**Finding the biaxial strain in the (001) plane that gives Y2ZnRh (P4/mmm) a target density**

The question here is at which biaxial strain in the (001) plane the density of Y2ZnRh (P4/mmm) reaches 7.22 g/cm³, within 0.02 g/cm³, and we answer it with WC calculations in SIESTA. Only the settings -3, -1.5, 0, +1.5 and +3 % are available for runs, so the search is limited to these.

The search begins at -1.5 %, where the value is 7.11 g/cm³.

Our current value is too low. Physics points the way here: stretching a crystal usually lowers its density. Following that, we moved to -3 % and obtained 7.21 g/cm³.

This lies within the tolerance of the target, so the search ends here, after two runs.